This section searches 15 crystals that contain oxygen for a density of 7.090 g/cm³ ± 0.200 g/cm³. Calculations use MACE-MPA-0 in MACE, one candidate at a time. Mean atomic mass is already known for each candidate:

```
candidate,structure,mean atomic mass (u)
ScInSiGeO7,P1,33.9
Ca2GeO4,I4/mmm,31.0
La2InFeO6,R-3,54.4
Mg3Hg5O8,Pm,75.2
CaCu2O2,I4_1/amd,39.8
K3TaNb2O9,P4mm,41.9
RbPH2O4,P2_1/m,22.8
Ce3SnO8,P4/mmm,55.6
ScGaIn2O6,Cm,44.0
Zr2InAgO6,I-42m,50.1
K3As5O9,P31m,37.4
Sr2RuPbO6,C2/m,58.0
MgCo4O8,R3m,29.8
YScAl2O6,P4/mmm,28.4
CaHfTiPbO6,P-42_1m,57.0
```

For crystals that contain oxygen, earlier results indicate that the density is mostly higher where the mean atomic mass is higher. Candidates are selected accordingly.

ScGaIn2O6 is calculated first. Result: 5.452 g/cm³.

Too low. Next candidate with a higher mean atomic mass: Sr2RuPbO6 (58.0 u), result 6.971 g/cm³.

The result matches 7.090 g/cm³, so this crystal is the one sought. The search ends after two runs.